Calculations in the unnamed code with r2SCAN+rVV10 are used here. They should find the strain along [010] under uniaxial stress at which BaSnS2 (P2_1/c) reaches a band gap of 2.01 eV, within 0.01 eV. We may pick from -1, 0, +1 and +2 %. No other setting can be run.

At +1 %, the first run gives 1.94 eV.

That is too low. One run does not show which way to go. So a second run follows at -1 %. It gives 2.08 eV.

The linear estimate from the last two runs is 0.0 %. Nearest to that is 0 %, which gives 2.01 eV.

This is within the tolerance. The search ends.

Here are the runs, in the order in which they were carried out.

| strain (%) | band gap (eV) |
|---|---|
| 1 | 1.94 |
| -1 | 2.08 |
| 0 | 2.01 |